The biaxial strain in the (001) plane is varied until the effective hole mass of Mo2TeSe2S (P2_1/m) equals 0.878 mₑ to within 0.020 mₑ. Each run is a calculation with PBE+D3(BJ) in VASP 6.6.1. Runs can be carried out at -1.2, 0, +1.2 and +2.4 % only.

An initial calculation at +1.2 % yields 0.996 mₑ. The target has been exceeded. A second point is needed to determine the direction, so a run at 0 % follows, giving 1.139 mₑ. Fitting a straight line to the two most recent runs gives an estimate of about +2.2 %. The nearest setting that can be used is +2.4 %, where the result is 0.880 mₑ. This value agrees with the target of 0.878 mₑ within the tolerance, so no further run is required.